## Finding the biaxial strain in the (100) plane that sets the band gap of GaIn3P4 (Cm)

Question: at which biaxial strain in the (100) plane does the band gap of GaIn3P4 (Cm) reach 0.487 eV, within 0.004 eV? We answer this with PBE calculations in CP2K. The list of possible settings is fixed: -1, -0.5, 0, +0.5 and +1 %. Runs at other settings are not possible.

Starting point: +1 %. This gives 0.399 eV. Run one sat at the edge of the available settings. The value it gave was too low. So the search can only move one way from here. Next up is 0 %, which gives 0.456 eV.

A straight line through the last two points hits the target near −0.54 %. Running at −0.5 %, the closest setting, gives 0.479 eV. Not far enough yet. Continuing in the same direction, we try −1 %. This gives 0.498 eV. −1 % and −0.5 % are neighbours among the available settings. Their results bracket the target of 0.487 eV. Neither result is close enough. The better of the two is −0.5 %, which gives 0.479 eV. On a straight line between them, the target would sit at about −0.71 %.